**Finding the biaxial strain in the (111) plane that gives GaCo (CsCl type) a wanted density**

Using AM05 in VASP, the density of GaCo (CsCl type) is calculated at several values of the biaxial strain in the (111) plane until it comes to 9.44 g/cm³, within 0.02 g/cm³. The calculations are limited to -1.5, -0.75, 0, +0.75 and +1.5 %, and no other settings are possible.

Starting at +0.75 %, the value comes out as 9.26 g/cm³. So far the result is too low. From physics we know that stretching a crystal usually lowers its density. Following that, the next run is at 0 %, which gives 9.36 g/cm³.

From the last two results, a straight line meets the target at roughly -0.60 %. The run at -0.75 %, the closest available, gives 9.45 g/cm³. This meets the target: at -0.75 % the value is 9.45 g/cm³. The search took three runs.